Targeting a prescribed volume per atom of Ni7Si2Ge2 (P3m1) via the pressure

Calculations with MACE-MPA-0 (MACE) are used to find the pressure that brings the volume per atom of Ni7Si2Ge2 (P3m1) to 11.93 Å³, within 0.03 Å³. Calculations are available only at the following settings: 0, 3, 6 and 9 GPa.

The first run, at 0 GPa, gives 12.14 Å³. The current value is too high. Since pressure lowers the volume per atom, the next run uses 3 GPa and gives 11.92 Å³.

This agrees with the target within the tolerance. The search ends after two runs. An interpolated value of about 2.86 GPa corresponds to exactly 11.93 Å³.